Using SevenNet-0 in SevenNet, I compute the volume per atom of one candidate after another among 12 crystals that contain gallium until one is at 27.91 Å³ to within 0.70 Å³. The mean atomic mass is already known for every candidate and is listed below.

```
candidate     structure  mean atomic mass (u)
LaMgGa            P-62m                  77.6
ZnGa2Cd2GeO8         Cm                  45.0
GaIn2As3           P3m1                  87.4
GaCo3Cu4           P3m1                  62.6
Ba2Ga2HgO6         R-3m                  64.6
MgGa4CdO8         F-43m                  38.8
Ga2SiO5            Pnma                  30.9
YSc3Ga3In2N9       P31m                  43.8
AlGaInSb3            P1                  96.1
GaBi3O6              R3                  79.3
GaInSb2            P3m1                 107.0
GaBSb2             P3m1                  81.0
```

From what I have seen before for crystals that contain gallium, the mean atomic mass and the volume per atom tend to rise together. I pick candidates on that basis.

Candidate 1 is LaMgGa. Result: 25.56 Å³.

The result is below the target, so I picked GaBSb2, with a higher mean atomic mass of 81.0 u. Result: 22.96 Å³.

The rule of thumb fails for GaBSb2: the result moved away from the target. There is more to it than the mean atomic mass. To bring the value up I chose GaIn2As3, whose mean atomic mass of 87.4 u is higher. Its result is 27.71 Å³.

Close enough to 27.91 Å³. This is the one.